Selecting among crystals of space group I4/mmm by mean nearest-neighbour distance

Calculations with r2SCAN+rVV10 in the unnamed plane-wave code are run on one candidate at a time to find which of 14 crystals of space group I4/mmm has a mean nearest-neighbour distance of 2.3589 Å, within 0.0300 Å.

The table below gives the mean atomic mass of each candidate, which was already known before the search began.

```
candidate	mean atomic mass (u)
YRh2Ge2	88.00
CoPd8	101.14
LiCu2P2	39.20
ZrNi2Si2	52.96
Si3Sn	50.74
In2NiF4	52.05
V7Fe	51.55
Pd3Sn	109.49
SrLi2Nb2O7	33.28
Pb3SeS2	127.45
Sr3Zr2O7	46.44
Sr2CaCu2Sb2O8	47.59
K2Na2I2O	56.28
NbSi2	49.69
```

For crystals of space group I4/mmm, earlier results show that the mean atomic mass and the mean nearest-neighbour distance mostly rise together, with a higher mean atomic mass usually meaning a larger mean nearest-neighbour distance. This pattern guided which candidates were tried. The search starts with Pb3SeS2, whose mean nearest-neighbour distance comes out at 2.9634 Å. Since the value lies above the target, the search moves to a lower mean atomic mass and takes K2Na2I2O (56.28 u), which yields 2.5805 Å. The result is too high. A crystal with a lower mean atomic mass is chosen next, namely LiCu2P2, with 39.20 u, and the calculation gives 2.3662 Å. With this the search ended, since this crystal meets the target of 2.3589 Å, after three runs in total.